The question is at which strain along [11-20] under uniaxial stress the volume per atom of LiNbO2 (P6_3/mmc) reaches 9.25 Å³, within 0.01 Å³. I answered it with r2SCAN+D3(BJ)-ATM calculations in the unnamed code. The settings available to me are -3, -2, -1 and 0 %, and nothing in between.

At 0 %, the first result is 9.43 Å³. The current value is too high. The relevant fact here is that stretching a crystal usually gives it more volume. Following it, the next setting is -1 %. That run gives 9.37 Å³. Drawing a straight line through the last two points puts the target near -3.0 %. The nearest setting I can use is -3 %. It gives 9.25 Å³. This one is within the tolerance. The search is finished.